For Nb2SiC (Pmmn), I look for the pressure at which the lattice parameter c comes to 7.6007 Å, within 0.0060 Å, using PBE in GPAW 26.7.0. Keep in mind that the setup allows 0, 3, 6 and 12 GPa and nothing else.

At 0 GPa, the first run comes out at 7.6376 Å. So far the value comes out too high. I choose 6 GPa next because pressure usually shortens the lattice parameters, and it gives 7.5675 Å. The linear estimate from the last two runs puts the target at about 3.2 GPa. At 3 GPa, the closest setting I can use, the value is 7.6017 Å. That is within the tolerance, and the search stops here.

The table below lists all the runs I describe above, in the order I ran them.

```
pressure (GPa)   c (Å)
0               7.6376
6               7.5675
3               7.6017
```